Search among crystals of three elements for a target entropy at 298 K

I looked among 9 crystals of three elements for an entropy at 298 K of 15.00 J/(K·mol of atoms), within 1.00 J/(K·mol of atoms). The entropy at 298 K was calculated for one candidate after another, with PBEsol in VASP 6.6.1. Earlier calculations give the volume per atom of all candidates, as listed below.

| candidate | structure | volume per atom (Å³) |
|---|---|---|
| LaPbS2 | P4/mmm | 25.282 |
| AlCuAg | P3m1 | 14.547 |
| LiIn2Rh | Heusler | 16.591 |
| Na4I3Br | Pm-3m | 31.149 |
| BaCu2O2 | I4_1/amd | 16.302 |
| Ga3InSb4 | P-4m2 | 30.085 |
| Rb3KCl4 | Pm-3m | 34.025 |
| TaNb3C4 | Pm-3m | 10.990 |
| Sc3TiN4 | Pm-3m | 10.630 |

For crystals of three elements, earlier results indicate that a larger volume per atom mostly goes with a higher entropy at 298 K, and I chose the candidates with this in mind.

A first run for TaNb3C4 gives 17.79 J/(K·mol of atoms).

Too high, so I looked for a smaller volume per atom and took Sc3TiN4 (10.630 Å³). The result is 14.77 J/(K·mol of atoms).

This crystal is the one I was looking for.